### Setting the density of GaIn3As4 (Pmm2) by varying the biaxial strain in the (001) plane

Using PBEsol in VASP, we search for the biaxial strain in the (001) plane at which the density of GaIn3As4 (Pmm2) equals 5.44 g/cm³, give or take 0.01 g/cm³. Since calculations could be done at -1, 0, +1 and +2 % only, the question must be answered among these values.

A first calculation at 0 % yields 5.53 g/cm³. Because stretching a crystal usually lowers its density and the current value is too high, the search moves to +1 %. The result there is 5.48 g/cm³.

Fitting a straight line to the last two runs puts the target at about +1.8 %. We take +2 %, as close as we can get, and find 5.44 g/cm³. We have thus reached 5.44 g/cm³ within the tolerance, and the search finishes here.